Search over biaxial strain in the (001) plane for a target volume per atom of CaLi2GeO4 (I-42m)

The volume per atom of CaLi2GeO4 (I-42m) was to be brought to 11.04 Å³, within 0.02 Å³, by choice of the biaxial strain in the (001) plane. The runs used rigid-ion Morse in LAMMPS. Runs were possible only at the following settings: 0, +1.5, +3 and +4.5 %.

The search began at +3 %, which gave 11.25 Å³.

Because stretching a crystal usually gives it more volume and the value so far was too high, the setting 0 % was tried next. It gave 11.04 Å³.

That met the target of 11.04 Å³ within the tolerance, so the search stopped.